We seek the biaxial strain in the (11-20) plane at which the volume per atom of GaIn3AsN3 (P3m1) equals 18.223 Å³ to within 0.020 Å³. The calculations use GFN1-xTB as implemented in tblite 0.8.0. Runs are limited to -1, 0, +1 and +2 %, and no intermediate settings are available.

The first run, at -1 %, gives 17.759 Å³.

Physically, stretching a crystal usually gives it more volume. As the value so far is too low, the next run was made with +1 %, which yields 18.133 Å³.

Moving further in the same direction, to +2 %, is the next step, since the last one was right but insufficient. It gives 18.213 Å³.

This agrees with the target of 18.223 Å³ within the tolerance, and the search ends after three runs.